**Matching a chosen volume per atom within crystals that contain thallium**

Of 11 crystals that contain thallium, one is sought whose volume per atom is 28.0 Å³, within 0.5 Å³. Runs use PBEsol in Quantum ESPRESSO 7.5, one candidate after another.

Below are the candidates and their already known mean atomic mass.

```
candidate	structure	mean atomic mass (u)
TlPd3	I4/mmm	131
TlTcO4	I4_1/a	61
VTl3Se4	I-43m	122
TlHgBr3	cubic perovskite	129
La3TlC	Pm-3m	127
ScAlTl2F8	I4/mmm	53
YTl3	Cu3Au type	176
TlAuO2	R-3m	108
Tl4MoS4	P-43m	116
NaTlSe2	I-4m2	96
CaScTlN2	R3m	63
```

Among crystals that contain thallium, a higher mean atomic mass has mostly gone with a larger volume per atom in earlier results. The search uses this as a guide, within crystals that contain thallium.

NaTlSe2 is calculated first and gives 25.0 Å³.

Since the value is too low, Tl4MoS4 is chosen for its higher mean atomic mass of 116 u. Its result is 26.8 Å³.

Linear estimate from the last two results: a mean atomic mass of about 129 u. The closest remaining candidate is TlHgBr3, at 129 u. It gives 32.6 Å³.

A straight line through the last two results puts the target at a mean atomic mass of about 119 u. Of those left, VTl3Se4 comes nearest (122 u) and gives 28.0 Å³.

This is the crystal in question, and the search ends.